## Locating a crystal of specified Fermi velocity among crystals of space group P6/mmm

This entry seeks a crystal with a Fermi velocity of 3.3 ×10⁵ m/s, within 0.1 ×10⁵ m/s, among 12 crystals of space group P6/mmm. Each candidate is calculated in turn with revTPSS, using VASP 6.6.1. The following table gives, for each candidate, the mean nearest-neighbour distance as found in earlier calculations.

```json
[
  {"candidate": "YSi2", "mean nearest-neighbour distance (Å)": 2.5859},
  {"candidate": "SrGa2", "mean nearest-neighbour distance (Å)": 2.8020},
  {"candidate": "ScGa2", "mean nearest-neighbour distance (Å)": 2.6232},
  {"candidate": "ScAl2", "mean nearest-neighbour distance (Å)": 2.7215},
  {"candidate": "ScB2", "mean nearest-neighbour distance (Å)": 2.0470},
  {"candidate": "NbAu2", "mean nearest-neighbour distance (Å)": 2.6932},
  {"candidate": "TaB2", "mean nearest-neighbour distance (Å)": 1.9979},
  {"candidate": "LaGa2", "mean nearest-neighbour distance (Å)": 2.7470},
  {"candidate": "YGa2", "mean nearest-neighbour distance (Å)": 2.6503},
  {"candidate": "WB2", "mean nearest-neighbour distance (Å)": 1.9629},
  {"candidate": "Zr", "mean nearest-neighbour distance (Å)": 2.9675},
  {"candidate": "MoB2", "mean nearest-neighbour distance (Å)": 1.9622}
]
```

Among crystals of space group P6/mmm, a larger mean nearest-neighbour distance has mostly gone with a lower Fermi velocity in earlier results, and the choice is guided by this. Starting with ScAl2, one obtains 5.5 ×10⁵ m/s. The value lies above the target, so SrGa2, whose mean nearest-neighbour distance of 2.8020 Å is larger, is calculated next, giving 5.5 ×10⁵ m/s. With the result above the target, Zr follows, having a mean nearest-neighbour distance of 2.9675 Å, which is larger. Its result is 3.3 ×10⁵ m/s. As the value meets the target of 3.3 ×10⁵ m/s within the tolerance, the search ends with this crystal.